### Crystals of space group P-6m2: screening for a target maximum zone-centre phonon frequency without LO shift

We search 12 crystals of space group P-6m2 for one with a maximum zone-centre phonon frequency without LO shift of 643 cm⁻¹, within 20 cm⁻¹, and calculate the maximum zone-centre phonon frequency without LO shift with LDA in SIESTA 5.4.2 for one candidate at a time.

Earlier calculations give the mean nearest-neighbour distance for each candidate, as the table lists.

| candidate | mean nearest-neighbour distance (Å) |
|---|---|
| Na6BiSb | 3.0646 |
| K2ZnHgAs2 | 2.8379 |
| TiMoS4 | 2.3952 |
| MoSnSe2S2 | 2.5688 |
| TaAsCl | 2.5941 |
| Au3Sn | 2.8826 |
| TaWS4 | 2.4183 |
| PtIr3 | 2.6873 |
| Al2SeS | 2.3790 |
| TiWN2 | 2.1296 |
| AlBPN | 1.8265 |
| BSb | 2.1378 |

The choice follows a trend from earlier results for crystals of space group P-6m2: where the mean nearest-neighbour distance is larger, the maximum zone-centre phonon frequency without LO shift is mostly lower. The first candidate is Al2SeS, and its maximum zone-centre phonon frequency without LO shift comes out at 493 cm⁻¹. We are below the target and move to a smaller mean nearest-neighbour distance: TiWN2, at 2.1296 Å, yields 647 cm⁻¹. This crystal is the one the search looks for, so it ends here.